Which of 12 crystals of two elements has a volume per atom of 8.36 Å³, to within 0.90 Å³? The volume per atom is calculated with r2SCAN+D3(BJ) in the unnamed code, one candidate at a time. The mean atomic mass of each candidate is already known and is given in the table below.

| candidate | mean atomic mass (u) |
|---|---|
| As2Se3 (C2/m) | 77.4 |
| SiC (NiAs type) | 20.0 |
| TiAl2 (I4/mmm) | 33.9 |
| CS2 (rutile) | 25.4 |
| TaO2 (CdI2 type) | 71.0 |
| InSe (R3m) | 96.9 |
| BiBr (C2/m) | 144.4 |
| CS2 (Pnma) | 25.4 |
| CuF2 (Pbca) | 33.8 |
| MoN (P6_3mc) | 55.0 |
| CN (Pnnm) | 13.0 |
| TiSe2 (CdI2 type) | 68.6 |

For crystals of two elements, earlier results indicate that the volume per atom is mostly larger where the mean atomic mass is higher. We let this steer the search.

Starting with As2Se3, the calculation gives 24.04 Å³. To bring the value down, we move to CN, whose mean atomic mass of 13.0 u is lower. Its result is 6.11 Å³. A straight line through the last two results puts the target at a mean atomic mass of about 21.1 u. Of the candidates left, SiC (20.0 u) comes nearest, and it gives 8.20 Å³. So this is the crystal we were seeking, and no further candidates need be examined.